Finding the biaxial strain in the (110) plane that gives BeTe (zinc blende) the wanted density

At which biaxial strain in the (110) plane does BeTe (zinc blende) have a density of 4.92 g/cm³? We accept a deviation of 0.01 g/cm³. The calculations use PET-MAD-S 1.6 in UPET 0.3.1. You can run the calculation at 0, +1.2, +2.4 and +3.6 %, but at no other setting.

The search starts at +3.6 %, with a result of 4.73 g/cm³.
The value so far is too low. Since stretching a crystal usually lowers its density, we move to +2.4 %. It gives 4.82 g/cm³.
We draw a straight line through the last two results. It meets the target at about +1.1 %. We run at +1.2 %, the closest setting we have, and get 4.91 g/cm³.
We are close enough to 4.92 g/cm³ now, so we stop. In total we made three runs.